The search covers 11 films with (0001) faces that contain cobalt. Maximum atomic spin moment is calculated successively with PBE in Quantum ESPRESSO until a value within 0.050 μB of 2.632 μB is found. Table: mean nearest-neighbour distance per candidate, from earlier calculations.

| candidate | crystal structure | film | mean nearest-neighbour distance (Å) |
|---|---|---|---|
| Fe3CoNi(0001) | – | 8 Å, Ni at the surface | 2.38 |
| CoCuAu(0001) | – | 13 Å, Au at the surface | 2.52 |
| Fe3CoPt(0001) | – | 8 Å, Pt at the surface | 2.44 |
| Fe3Co2(0001) | – | 8 Å, Co at the surface | 2.37 |
| FeCoPt(0001) | – | 12 Å, Pt at the surface | 2.50 |
| FeCo2(0001) | P-3m1 | 6.2 Å | 2.49 |
| CoCu2(0001) | – | 13 Å, Cu at the surface | 2.52 |
| Fe3CoPd(0001) | – | 8 Å, Pd at the surface | 2.44 |
| Co(0001) | hcp | 12.1 Å | 2.44 |
| MgCoCu(0001) | – | 13 Å, Mg at the surface | 2.52 |
| CoCuAg(0001) | – | 13 Å, Ag at the surface | 2.52 |

The choice of the next candidate follows a trend seen in earlier results for films with (0001) faces that contain cobalt: a larger mean nearest-neighbour distance mostly comes with a smaller maximum atomic spin moment. The first candidate is Fe3CoPt(0001). Its maximum atomic spin moment is 2.873 μB. Since the value is above the target, FeCo2(0001) is chosen for its larger mean nearest-neighbour distance (2.49 Å). Result: 2.583 μB. With 2.583 μB, FeCo2(0001) meets the target of 2.632 μB after two runs.